## Finding the share of Si replaced by Sn at which Si3Ge3N8 (Pm) attains a chosen band gap

Using mBJ in VASP, I searched for the share of Si replaced by Sn at which the calculated band gap of Si3Ge3N8 (Pm) equals 3.3 eV to within 0.1 eV. All calculations start from structures that I relaxed previously with PBEsol. Calculations can be carried out only at the following settings: 0, 33.3, 66.7 and 100 %.

My first run used 100 % and gave a value of 1.9 eV.
My first run, at an end of the range of settings, fell short of the target. With every remaining setting on one side of it, I continued with 33.3 % and obtained 3.3 eV.
With this value inside the tolerance, I stopped the search after two runs in total.